This search looks for the share of Ag replaced by Cu that brings the lattice parameter c of ZrTiAg (P4/nmm) to 9.0614 Å, within 0.0200 Å, using PET-OMat-S in UPET. The settings open to us are limited to 0, 25, 50, 75 and 100 %.

The first run, at 50 %, gives 9.2995 Å. That is too high, and one run does not show which way to go, so a second run is made at 75 %. It gives 9.1638 Å.

Following a straight line through the last two runs, about 94 % should hit the target. At 100 %, the nearest setting available, the result is 9.0634 Å. Close enough to 9.0614 Å, and the search stops here.